Aim of this series: the biaxial strain in the (001) plane giving KNbO3 (cubic perovskite) a mean nearest-neighbour distance of 2.1650 Å within 0.0008 Å, found from runs with AM05 in VASP 6.6.1. Runs were possible only at 0, +0.75, +1.5 and +2.25 %.

First run at 0 %: 2.1600 Å. Result too low. Because stretching a crystal usually moves its atoms apart, the search moved to +0.75 %, which returned 2.1652 Å. This result was close enough to the target of 2.1650 Å, within the tolerance, and the search was finished. By interpolation between the runs, the setting for exactly 2.1650 Å was about +0.721 %.